At which biaxial strain in the (001) plane does the mean nearest-neighbour distance of NiPd3Pt4Si8 (Pm) reach 2.421 Å, within 0.001 Å? This section answers the question with MACE-MPA-0 calculations in MACE. Calculations are available only at 0, +1, +2 and +3 %.

Beginning at 0 %, the calculation returns 2.416 Å. It is known that stretching a crystal usually moves its atoms apart. Given a result that is too low, the search continued with +2 %, which gave 2.426 Å. From a linear estimate through the last two points, the target lies at about +1.0 %. The next run therefore uses +1 % and gives 2.421 Å. This lies within the tolerance, and the search ends after three runs.